This exercise finds the pressure giving Ba2SrTi3O9 (Cmmm) a lattice parameter b of 16.6129 Å, within 0.0200 Å. All runs are rigid-ion Morse calculations in LAMMPS. The choice of settings is limited to 0, 4, 8, 12 and 16 GPa.

The search begins at 0 GPa, with a result of 16.8700 Å.

It is known that pressure usually shortens the lattice parameters. The value so far is too high, so the next run uses 8 GPa, with a result of 16.6250 Å.

This falls within the tolerance. The search is complete after two runs.